Screening crystals that contain tungsten for a target density of states near the Fermi level

The aim is to find which of 8 crystals that contain tungsten has a density of states near the Fermi level of 0.34 states/eV per atom, within 0.02 states/eV per atom. The density of states near the Fermi level is calculated for one candidate at a time with PW91 in SIESTA 5.4.2. The mean nearest-neighbour distance of each candidate is known from earlier calculations and is listed below.

| candidate | mean nearest-neighbour distance (Å) |
|---|---|
| V2W2CN3 (Pmm2) | 2.1312 |
| WN (NiAs type) | 2.1992 |
| TiWCN (R3m) | 2.1402 |
| TaAlWC (R3m) | 2.3225 |
| WSiC2 (P3m1) | 1.9565 |
| TiAlW (Fmm2) | 2.7055 |
| WP (WC type) | 2.4774 |
| WMo7 (P2/m) | 2.7434 |

Among crystals that contain tungsten, a larger mean nearest-neighbour distance has mostly gone with a higher density of states near the Fermi level in earlier results. The choice of candidates follows this trend.

1. The first candidate is WMo7, with a density of states near the Fermi level of 0.64 states/eV per atom.
2. Since the value is above the target, a crystal with a smaller mean nearest-neighbour distance is chosen next. This is TaAlWC (2.3225 Å), which gives 0.75 states/eV per atom.
3. The rule of thumb fails for TaAlWC, whose result lies further from the target. The mean nearest-neighbour distance is thus not decisive on its own, and further candidates are calculated. Since the value is above the target, a crystal with a smaller mean nearest-neighbour distance is chosen next. This is WSiC2 (1.9565 Å), which gives 0.36 states/eV per atom.

The value falls inside the tolerance. This is the crystal the search was for.